## Tuning the lattice parameter a of RuB4 (Pnnm) by pressure

The aim is to find the pressure that brings the lattice parameter a of RuB4 (Pnnm) to 4.715 Å, to within 0.002 Å. Calculations use PBE in VASP. Runs can only be done at 0, 2, 4, 6 and 8 GPa.

First, at 0 GPa: 4.757 Å.

It is known that pressure usually shortens the lattice parameters. As the current value is too high, the search moves to 4 GPa and obtains 4.734 Å.

The linear estimate from the last two runs is about 7.3 GPa. At 8 GPa, the nearest setting available, the result is 4.715 Å.

The target of 4.715 Å is thus met within the tolerance after three runs.